The aim is the pressure at which AlInAs2 (P-4m2) has a band gap of 1.96 eV (tolerance 0.01 eV). Runs were done with LAK in VASP. Only 0, 2, 4, 6 and 8 GPa can be run, and nothing in between.

At 4 GPa the result is 1.76 eV. The value is below target. To find the direction, a second run at 2 GPa gives 1.56 eV. The last two runs, joined by a straight line, reach the target at roughly 6.0 GPa. At 6 GPa, the nearest possible setting, the result is 1.93 eV. That step went the right way but not far enough, so next is 8 GPa: 1.96 eV. The target was 1.96 eV, and this result is within the tolerance, which ends the search.